### Screening of crystals of space group P3 that contain oxygen with respect to formation energy

Which of 10 crystals of space group P3 that contain oxygen has a formation energy of -1.334 eV/atom, within 0.040 eV/atom, was determined by calculating the formation energy of the candidates one by one with PBE in VASP 6.6.1.

Earlier calculations provide the mean nearest-neighbour distance for every candidate. These values are given below.

| candidate | mean nearest-neighbour distance (Å) |
|---|---|
| Si2GeSnO8 | 1.69 |
| LiAgI2O6 | 1.92 |
| LiMoP2O8 | 1.59 |
| K3S2O | 2.29 |
| WSi2GeO8 | 1.67 |
| GeSn3O8 | 1.87 |
| Si2SnCO8 | 1.55 |
| SiGe2SnO8 | 1.71 |
| ZrSi2GeO8 | 1.67 |
| Si2Sb3AsO14 | 1.80 |

Candidates were selected with the help of earlier results for crystals of space group P3 that contain oxygen, which show that a larger mean nearest-neighbour distance mostly coincides with a higher formation energy.

Initially, K3S2O was calculated, and its formation energy was found to be -1.020 eV/atom. As the value was too high, LiAgI2O6 was taken next because of its smaller mean nearest-neighbour distance of 1.92 Å. A value of -0.634 eV/atom was obtained. Contrary to expectation, the value obtained for LiAgI2O6 lies further from the target, showing that the mean nearest-neighbour distance alone does not govern the outcome. The search was continued. As the value was too high, WSi2GeO8 was taken next because of its smaller mean nearest-neighbour distance of 1.67 Å. A value of -1.986 eV/atom was obtained. According to a linear estimate, the target corresponded to a mean nearest-neighbour distance of about 1.79 Å. The next candidate was Si2Sb3AsO14 (1.80 Å), which gave -1.497 eV/atom. Fitting a straight line to the last two results pointed to a mean nearest-neighbour distance of about 1.84 Å. Next was GeSn3O8, with 1.87 Å, the nearest available. Result: -1.356 eV/atom. This crystal is therefore the one that was sought, and the search was ended.